Choosing the biaxial strain in the (0001) plane at which MnZnTeO (P3m1) attains a required volume per atom

At which biaxial strain in the (0001) plane does the volume per atom of MnZnTeO (P3m1) reach 20.86 Å³, to within 0.05 Å³? Calculations with PBE in CP2K are used to find out. Calculations can be run only at the following settings: -2, -1, 0, +1 and +2 %.

Starting at 0 %, we obtain 20.96 Å³. So far the result is too high. Given that stretching a crystal usually gives it more volume, the setting on the side indicated is -2 %, and it yields 20.49 Å³. Since the target falls between the values at -2 % and 0 %, we try -1 %, which lies in between, and obtain 20.73 Å³. Since -1 % and 0 % are adjacent settings whose results lie on opposite sides of 20.86 Å³, and neither is close enough, no setting satisfies the tolerance. The best available is 0 %, which gives 20.96 Å³. Linear interpolation suggests the target would lie at about -0.4 %.